Finding the share of N replaced by As at which Al2Ga3InN6 (Cm) reaches a target lattice parameter c

At which share of N replaced by As does the lattice parameter c of Al2Ga3InN6 (Cm) reach 5.8243 Å, within 0.0700 Å? This section answers the question with PBE calculations in VASP. Calculations are available only at 0, 33.3, 66.7, 83.3 and 100 %.

The first run, at 66.7 %, gives 6.3125 Å. This is too high, and a single run does not show which direction lowers it, so a second run is made at 100 %. It gives 6.7471 Å. A linear estimate from the last two runs places the target near 29 %. The closest setting that can be used is 33.3 %, and it yields 5.8585 Å. With this result inside the tolerance, the search is complete.